**A target elastic constant C44 among crystals of space group P-43m that contain sulfur**

The question is which of 13 crystals of space group P-43m that contain sulfur reaches an elastic constant C44 of 17.5 GPa, to within 0.9 GPa. Each candidate is calculated separately with MACE-MPA-0, using MACE 0.3.16. The table below lists the volume per atom for each candidate. These values come from earlier calculations.

```
candidate	volume per atom (Å³)
Zn4SeS3	21.05
Cu3SbS4	19.94
Rb4SeS4	35.84
Cu3BiS4	20.49
Rb4VS4	32.52
NbAg3S4	29.01
K4SeS4	31.82
Ag4SO	22.55
NaLi4Ag3S4	18.74
TaAu3S4	25.38
Li3NbS4	29.06
NbCu3S4	21.35
Na3TaS4	40.96
```

Earlier results for crystals of space group P-43m that contain sulfur show that those with a larger volume per atom mostly have a lower elastic constant C44. This rule guides the choice of the next candidate.

The first candidate is Zn4SeS3. Its elastic constant C44 comes out as 43.6 GPa. This is too high, so the next candidate should have a larger volume per atom. We take Rb4SeS4, whose volume per atom is 35.84 Å³. It gives 5.6 GPa. From the last two results, a straight line points to a volume per atom near 31.21 Å³. K4SeS4 is nearest among those left, with 31.82 Å³, and gives 5.4 GPa. Against the expected tendency, K4SeS4 moved the result away from the target. The volume per atom alone does not determine the outcome. The search goes on. To raise the result, we choose a smaller volume per atom. The candidate TaAu3S4 (25.38 Å³) gives 3.4 GPa. For TaAu3S4, the value went the wrong way, contrary to the rule of thumb. This shows that the volume per atom is not the only factor. We continue. To raise the result, we choose a smaller volume per atom. The candidate NbCu3S4 (21.35 Å³) gives 17.9 GPa. No further crystals need to be checked, because this result is within the tolerance. This crystal is the one that was looked for.